Locating the biaxial strain in the (001) plane at which C (diamond) attains a prescribed in-plane stress

Calculations with SCC-DFTB in DFTB+ are used to determine the biaxial strain in the (001) plane at which C (diamond) attains an in-plane stress of -22.36 GPa, to within 2.00 GPa. The search is confined to the settings -1.6, -0.8, +0.8 and +1.6 %, since these are the only ones at which a run can be made.

We begin at +0.8 %, where the calculation gives 10.02 GPa. It is known that more stretching needs more tensile stress. With the current value too high, this fixes the side on which the search must continue, and the run with -0.8 % returned -10.77 GPa. The last two runs, joined by a straight line, suggest that the target is reached at about -1.69 %. We therefore take -1.6 %, the nearest setting, and obtain -22.32 GPa. With this value inside the tolerance, the search comes to an end.

The runs described above are collected in the following table in the order in which they were carried out.

| strain (%) | in-plane stress (GPa) |
|---|---|
| 0.8 | 10.02 |
| -0.8 | -10.77 |
| -1.6 | -22.32 |